Which of 12 crystals that contain arsenic has a formation energy of 0.3991 eV/atom, to within 0.0200 eV/atom? To find out, the formation energy is calculated for one candidate at a time with PW91 in VASP. The mean atomic mass of each candidate is already known, and is listed below.

```
candidate          mean atomic mass (u)
NiPtAs4 (P2_1/c)                   92.2
YAlAsP (Pmm2)                      55.4
AlGa3SbAs3 (Pmm2)                  72.8
AlGa3SbAs2P (Pm)                   67.3
AlInAsP (Pmm2)                     61.9
AlTlAsP (Pmm2)                     84.3
Mg2AsH (P4/mmm)                    31.1
Ga2InAsP2 (P3m1)                   65.2
Al2AsP (Cm)                        40.0
WBiAs (Pmn2_1)                    155.9
PtAs2 (Pa-3)                      115.0
NiAs2 (Pa-3)                       69.5
```

Earlier results for crystals that contain arsenic show that those with a higher mean atomic mass mostly have a higher formation energy as well, which helps to guide the choice.

1. Beginning with NiPtAs4, we obtain a formation energy of −0.3669 eV/atom.
2. That is too low, so the next candidate should have a higher mean atomic mass: WBiAs, with 155.9 u. It gives 0.4072 eV/atom.

That settles it: this is the crystal that meets the target of 0.3991 eV/atom.